We seek the pressure at which ScAlN2 (P3m1) has a maximum zone-centre phonon frequency without LO shift of 684.41 cm⁻¹, to within 2.00 cm⁻¹, and we use PBE in Quantum ESPRESSO to find it. Our calculations admit no settings other than 0, 3, 6 and 9 GPa.

The first run, at 3 GPa, gives 666.58 cm⁻¹. This value is too low, and one run does not tell us which way to go, so we add a second run at 6 GPa. It gives 677.05 cm⁻¹. A linear estimate from the last two runs places the target near 8.1 GPa. We run at 9 GPa, the closest available setting, and obtain 685.36 cm⁻¹. This lies within the tolerance, and the search ends after three runs.